### Which of the crystals that contain europium has the wanted net spin moment per atom outside the frozen 4f shells

I looked for a net spin moment per atom outside the frozen 4f shells of 1.5 μB, within 0.1 μB, among 11 crystals that contain europium. Each candidate was calculated in turn, using PBE+U in VASP.

The table lists the volume per atom of every candidate. These values come from earlier calculations.

```
candidate,volume per atom (Å³)
Nd2EuSe4 (I-42d),26.34
Eu2DyIn3Pb2 (Cmcm),29.78
Eu2TbOs (Pnma),30.95
SmEu2Pt7Sb4 (C2/m),21.91
Sm2Eu3Sn3 (P6_3/mcm),33.97
Eu2TmReC7 (Cmcm),12.49
Eu3Tb5In2Pt2 (F-43m),29.20
EuEr2Pt2 (P4/mbm),24.31
Pr2Eu2Mg7Ge6 (C2/m),23.79
EuHo2Se3S (Pnma),26.48
EuDy2Ge4 (Cmcm),23.39
```

The choice follows a trend seen for crystals that contain europium: where the volume per atom is larger, the net spin moment per atom outside the frozen 4f shells is mostly larger too.

I started with SmEu2Pt7Sb4, which gave 1.0 μB.

The value was too low, so the next candidate needed a larger volume per atom. EuEr2Pt2 has 24.31 Å³. Its result was 1.5 μB.

This one fits, so I stopped here.